# Finding the biaxial strain in the (0001) plane that gives Si3GeO8 (P3) a chosen density

Wanted is the biaxial strain in the (0001) plane at which the density of Si3GeO8 (P3) comes to 2.469 g/cm³, give or take 0.010 g/cm³. The answer comes from calculations with PBEsol in VASP. Runs are possible only at -2.4, -1.2, 0, +1.2 and +2.4 %.

The first run, at −2.4 %, gives 2.520 g/cm³. So far the value is too high. It is known that stretching a crystal usually lowers its density. This points to 0 % as the next setting. The result is 2.416 g/cm³. Joined by a straight line, the last two runs reach the target at about −1.2 %. So the next run is at −1.2 %, the nearest setting available. It gives 2.467 g/cm³. This lies within the tolerance. The search ends after three runs.

The table lists each run described above, in order.

| strain (%) | density (g/cm³) |
|---|---|
| −2.4 | 2.520 |
| 0 | 2.416 |
| −1.2 | 2.467 |